**Ni3Se2 (R32): setting the volume per atom through the choice of biaxial strain in the (0001) plane**

Which biaxial strain in the (0001) plane brings the volume per atom of Ni3Se2 (R32) to 15.085 Å³, within 0.010 Å³? Calculations with PBE in GPAW can answer this. The available settings are limited to -1.5, -1, -0.5 and 0 %, so the answer has to be taken from among these.

At 0 %, the calculation gives 15.274 Å³. At this point the result is too high. It is known that stretching a crystal usually gives it more volume, so the search moves to -1 %. This gives 15.080 Å³. That is close enough to the target of 15.085 Å³, and the search concludes after two runs.